**Candidates for a given band gap from crystals of space group P-1**

This search covers 9 crystals of space group P-1. The target is a band gap of 1.239 eV, within 0.100 eV. HSE06+D3(BJ) calculations in the unnamed code are run for one candidate at a time. Earlier calculations provide one formation energy per candidate. The table lists these values.

| candidate | formation energy (eV/atom) |
|---|---|
| TeH2C6S2I2 | 0.25 |
| Te2H3C4NO | 0.06 |
| C4S3Cl4 | 0.00 |
| PH2C8SF3 | -0.30 |
| PH13C16O2 | -0.13 |
| Te3C4N5 | 0.64 |
| C4S3F4 | -0.50 |
| C8NCl4 | 0.13 |
| C4S3Br4 | 0.07 |

For crystals of space group P-1, earlier results link the formation energy and the band gap. Where the formation energy is higher, the band gap is mostly smaller. This guides the selection.

1. Candidate one is C4S3Br4. Its calculated band gap is 2.502 eV.
2. The value is above the target. The next candidate needs a higher formation energy. TeH2C6S2I2 has 0.25 eV/atom and gives 1.281 eV.

This matches the target of 1.239 eV within the tolerance. It is the crystal that was sought.